# Screening crystals of space group P-43m that contain tellurium for a chosen linear thermal expansion coefficient at 300 K

This section searches 8 crystals of space group P-43m that contain tellurium for a linear thermal expansion coefficient at 300 K of 8.0 ×10⁻⁶/K, within 0.1 ×10⁻⁶/K. Each candidate is calculated in turn with PBEsol in VASP 6.6.1.

For each candidate, the shear modulus is already known from previous calculations. The table collects these values.

\begin{tabular}{lr}
\hline
candidate & shear modulus (GPa) \\
\hline
Be3HgTe4 & 28.29 \\
Cd4TeS3 & 16.26 \\
Cd4Te3Se & 14.33 \\
ZnCd3Te4 & 16.19 \\
Zn4Te3Se & 24.63 \\
Hg4Te3Se & 13.61 \\
Be4Te3S & 45.12 \\
MgZn3Te4 & 19.17 \\
\hline
\end{tabular}

For crystals of space group P-43m that contain tellurium, earlier results link shear modulus and linear thermal expansion coefficient at 300 K. A higher value of one mostly comes with a higher value of the other. The choice of candidates follows this.

The first candidate is Hg4Te3Se. Its linear thermal expansion coefficient at 300 K comes out as 4.8 ×10⁻⁶/K. This result is too low. A crystal with a higher shear modulus is therefore next. This is Be3HgTe4, with a shear modulus of 28.29 GPa. It gives 7.9 ×10⁻⁶/K. The tolerance is met. The search ends after two runs.